Our target is a maximum zone-centre phonon frequency without LO shift of 209.2 cm⁻¹, with a tolerance of 30.0 cm⁻¹. The candidates are 10 crystals of space group P6/mmm. We compute their maximum zone-centre phonon frequencies without LO shift one by one with PBEsol in the unnamed code. Each candidate's mean atomic mass is given below. These values are known before the search begins.

| candidate | mean atomic mass (u) |
|---|---|
| Cu2W | 103.6 |
| ScNbB4 | 30.2 |
| KAl4IO6 | 30.8 |
| VB2 | 24.2 |
| LaIr5 | 183.3 |
| Ti | 47.9 |
| LaTiAl4 | 49.1 |
| TaB2 | 67.5 |
| GaIr3Ge2 | 131.9 |
| NbB2 | 38.2 |

Earlier results for crystals of space group P6/mmm show a trend. Those with a higher mean atomic mass mostly have a lower maximum zone-centre phonon frequency without LO shift. We use this to guide the choice.

1. First we take KAl4IO6. Its maximum zone-centre phonon frequency without LO shift is 1070.0 cm⁻¹.
2. This is too high. So we choose a crystal with a higher mean atomic mass: LaIr5, with 183.3 u. It gives 196.1 cm⁻¹.

That is close enough to 209.2 cm⁻¹. This crystal is our answer.